Target: a maximum zone-centre phonon frequency without LO shift of 363.64 cm⁻¹ (within 0.50 cm⁻¹) for TiSi (Cmmm). The biaxial strain in the (001) plane is varied and each setting is calculated with PET-OMAD-S in UPET 0.3.1. The entries for this crystal cover -1.5, 0, +1.5 and +3 % and no other settings.

First run: 0 %, giving 367.72 cm⁻¹. Above target, direction unknown: a run at +1.5 % gives 363.67 cm⁻¹. This value is close enough to 363.64 cm⁻¹, so no further runs are needed. Total: two runs.